### Locating a crystal with a given longitudinal speed of sound among crystals of space group P-6m2 that contain germanium

In this exercise, the longitudinal speed of sound of 13 crystals of space group P-6m2 that contain germanium is calculated one candidate at a time, using PET-OMat-S in UPET, until one comes within 0.100 km/s of 6.288 km/s.

The following table gives the volume per atom for each candidate, as found in earlier calculations.

```
candidate	volume per atom (Å³)
Ti4SiGe	15.468
Ti4AlGeC2	13.720
TiCo6Si2Ge4	12.550
MgMn6Ge5Sn	14.801
Fe3GePb2	18.104
Ge3Pb	28.496
CdNi2Ag2Ge	15.402
CdNi2Cu2Ge	13.414
CdNi4Ge	12.865
NbCo6Si2Ge4	12.654
InNi4Ge	12.938
SrMgGe	28.531
CdNi2Au2Ge	15.513
```

Among crystals of space group P-6m2 that contain germanium, a larger volume per atom has mostly gone with a lower longitudinal speed of sound in earlier results. This helps us decide which candidate to try. The first candidate is CdNi4Ge, whose longitudinal speed of sound comes out at 4.556 km/s. Too low. A smaller volume per atom should help, so TiCo6Si2Ge4 is next, with a volume per atom of 12.550 Å³. It gives 6.510 km/s. This is too high, so the next candidate should have a larger volume per atom: NbCo6Si2Ge4, with 12.654 Å³. It gives 6.339 km/s. That is within the tolerance, so the search ends here after three runs.